We ask which of 9 crystals of two elements has a Fermi velocity of 8.50 ×10⁵ m/s, within 0.30 ×10⁵ m/s, and calculate the Fermi velocity one candidate at a time with PBEsol in GPAW 26.7.0. The structures come from a prior relaxation with rev-vdW-DF2.

We start from the mean atomic mass, which the table gives for each candidate.

```
candidate  structure  mean atomic mass (u)
TiSe2      CdI2 type                  68.6
Ti2Pd         I4/mmm                  67.4
PdSe2      CdI2 type                  88.1
PdBi2         I4/mmm                 174.8
FeCl2           R-3m                  42.2
FeCl2          P-3m1                  42.2
FeTe          P4/nmm                  91.7
PdPb2         I4/mmm                 173.6
PdSn2         I4/mmm                 114.6
```

Earlier work on crystals of two elements shows the Fermi velocity mostly rising together with the mean atomic mass, so candidates with a higher mean atomic mass are expected to have a higher Fermi velocity.

The search starts with FeCl2 (R-3m) and yields 1.60 ×10⁵ m/s. The result falls short of the target. We therefore pick PdPb2, whose mean atomic mass is higher at 173.6 u, and obtain 7.53 ×10⁵ m/s. Since the value lies below the target, we choose a higher mean atomic mass and calculate PdBi2 (174.8 u), which gives 8.64 ×10⁵ m/s. This crystal meets 8.50 ×10⁵ m/s, and the search concludes.